For BiSbTe3 (R3m), a lattice parameter a of 4.153 Å is wanted, within 0.010 Å. The share of Te replaced by Se that gives it is found from LDA calculations in CP2K. No settings other than 0, 33.3, 66.7 and 100 % can be used for the runs.

At 33.3 %, a first value of 4.244 Å is obtained. Too high a value is obtained. One run does not show the direction. A second run is therefore made at 0 %, with 4.324 Å.

From a linear estimate, the target is expected near 71 %. So 66.7 % is used, as the closest setting. The result is 4.151 Å. The tolerance is met, so no further runs are needed.